### Mean nearest-neighbour distance as a selection criterion for crystals of four elements

This entry seeks a crystal with a mean nearest-neighbour distance of 2.27 Å, within 0.01 Å, among 10 crystals of four elements. Each candidate is calculated in turn with CHGNet 0.3.0, using the chgnet package. Each candidate's mean atomic mass, known beforehand, is given in the table below.

| candidate | structure | mean atomic mass (u) |
|---|---|---|
| Ga3InCu4O8 | P-3m1 | 44 |
| Ga3InSbAs3 | Cm | 84 |
| SrMnInO4 | I4mm | 46 |
| MgZnAl4O8 | F-43m | 23 |
| Hf5NbC3N3 | P3m1 | 89 |
| HfTi2WO8 | Cmmm | 49 |
| Sr3FeIrO6 | R-3c | 55 |
| Sr2VAlO6 | Fm-3m | 35 |
| Ti2Ta3WN6 | P3 | 76 |
| ZrHfGeO6 | P3m1 | 49 |

The choice is guided by earlier results for crystals of four elements, in which a higher mean atomic mass is mostly accompanied by a larger mean nearest-neighbour distance. Sr2VAlO6 is taken first. Its mean nearest-neighbour distance is 2.08 Å. With the result below the target, Sr3FeIrO6 follows, having a mean atomic mass of 55 u, which is higher. Its result is 2.19 Å. From the last two results, a linear estimate suggests a mean atomic mass of about 70 u. The remaining candidate nearest to this is Ti2Ta3WN6 (76 u), giving 2.06 Å. The value for Ti2Ta3WN6 departs from the target rather than approaching it, so the mean atomic mass is only a partial guide. With the result below the target, Hf5NbC3N3 follows, having a mean atomic mass of 89 u, which is higher. Its result is 2.27 Å. As the value meets the target of 2.27 Å within the tolerance, the search ends with this crystal.